The minimum direct gap of Si3N4 (P6_3/m) should come to 4.546 eV, within 0.010 eV. The question is which pressure achieves this. Runs with PBE in Quantum ESPRESSO 7.5 are used to find out. The search is limited to 0, 2, 4 and 8 GPa. Runs cannot be made at any other setting.

A first calculation at 2 GPa gives 4.486 eV. The result lies below the target. A second setting is needed to see the trend. At 4 GPa, the value is 4.515 eV.

A straight line through the last two runs reaches the target at about 6.1 GPa. The nearest available setting is 8 GPa. It gives 4.570 eV. 4 GPa and 8 GPa are neighbouring settings. The target of 4.546 eV lies between their results. Neither result is within the tolerance. The closest is 8 GPa, at 4.570 eV. A straight line between the two results reaches the target at about 6.3 GPa.